The exercise asked which of 13 crystals that contain gallium had a band gap of 1.594 eV, within 0.060 eV. The band gap was calculated with LDA (VWN) in FLEUR, one candidate at a time. All crystal structures had been relaxed beforehand with PBEsol.

We already had the mean atomic mass for all candidates, as shown in the table.

```
candidate         mean atomic mass (u)
Ga3AlAs4 (P-4m2)                    67
GaInN2 (P3m1)                       53
LuGa5Co (P4/mmm)                    83
GaAlP2 (P3m1)                       40
YScGaN3 (Imm2)                      41
GaN (rock salt)                     42
Cr3GaN (Pm-3m)                      48
GaInBiAs (Pmm2)                    117
GaBP2 (P-4m2)                       36
Cr3Ga2Mo3 (R32)                     73
ZrGa5Co (P4/mmm)                    71
Ga4SeS3 (Pm)                        57
GaAlP2 (Pm)                         40
```

Among crystals that contain gallium, earlier results showed that the band gap was mostly smaller where the mean atomic mass was higher. The search followed this trend.

Starting with GaInBiAs, we found a band gap of 0.000 eV. The value lay below the target, so the search moved to a lower mean atomic mass. For Ga4SeS3, with 57 u, the calculation gave 1.577 eV. The result was within the tolerance of the target, which identified this crystal as the one sought.